Adjusting the volume per atom of GaInP2 (I-42d) by varying the biaxial strain in the (001) plane

The task is to find the biaxial strain in the (001) plane at which GaInP2 (I-42d) has a volume per atom of 22.71 Å³, allowing a deviation of 0.06 Å³. To do so, we perform calculations with PBEsol in VASP. Only the settings -3, -1.5, 0, +1.5 and +3 % are available for the calculations.

The first run, at 0 %, gives 22.56 Å³. Our result is too low, and we use what is known to decide the next step. As stretching a crystal usually gives it more volume, the appropriate setting is +3 %. With it we obtain 23.18 Å³.

The target lies between the results at 0 % and +3 %, so we next try +1.5 %, which lies between them. It gives 22.88 Å³. This search finds no suitable setting. The target of 22.71 Å³ lies between the results of the neighbouring settings 0 % and +1.5 %, and both are outside the tolerance. The result of 0 %, 22.56 Å³, is the closer one. If we draw a straight line between the two results, it reaches the target at about +0.7 %.